**Selection of crystals that contain cadmium by isotopically pure lattice thermal conductivity at 300 K**

Which of 14 crystals that contain cadmium has an isotopically pure lattice thermal conductivity at 300 K of 4 W/(m K), within 1 W/(m K)? The isotopically pure lattice thermal conductivity at 300 K is calculated for one candidate at a time with PET-OMat-S in UPET. Known values of mean atomic mass for the candidates are as follows.

| candidate | mean atomic mass (u) |
|---|---|
| ZnCdSe2 (P-4m2) | 84 |
| Cd3HgTe2Se2 (P3m1) | 119 |
| MgCdSeS (P3m1) | 62 |
| MgZnCd2O4 (Amm2) | 47 |
| CdSiP2 (I-42d) | 51 |
| MgCd2Se3 (I-4m2) | 81 |
| CdHgS2 (P3m1) | 94 |
| CsCd4P3 (P4/mmm) | 84 |
| CdSe (wurtzite) | 96 |
| ZnCd3Te4 (P3m1) | 114 |
| BaCd2P2 (P-3m1) | 85 |
| Mg2ZnCdO4 (R-3m) | 36 |
| Al4CdAs4Te (R3m) | 65 |
| Zn2Cd2Te3Se (P3m1) | 102 |

Earlier results for crystals that contain cadmium show that those with a higher mean atomic mass mostly have a lower isotopically pure lattice thermal conductivity at 300 K, which guides the choice of candidates.

The first calculation, of Al4CdAs4Te, yields 8 W/(m K).

The value is too high. BaCd2P2 is calculated next, because its mean atomic mass of 85 u is higher. The result is 4 W/(m K).

It is thus the crystal sought, found after two runs.